This section determines the pressure at which TaVMoSi6 (P2) attains a lattice parameter c of 4.6122 Å, with a tolerance of 0.0030 Å. All runs use CHGNet 0.3.0 in the chgnet package. Runs are possible at 0, 1.5, 3 and 6 GPa and at no other setting.

At 0 GPa, the calculation yields 4.6710 Å. At this stage the value is too high. Because pressure usually shortens the lattice parameters, the search moves to 3 GPa. The result is 4.6366 Å. By a linear estimate, the target lies at about 5.1 GPa. The closest setting we can use is 6 GPa, which gives 4.6110 Å. The tolerance is satisfied. The search therefore ends.

The following table gathers the runs just described. Their order is the order of execution.

| pressure (GPa) | c (Å) |
|---|---|
| 0 | 4.6710 |
| 3 | 4.6366 |
| 6 | 4.6110 |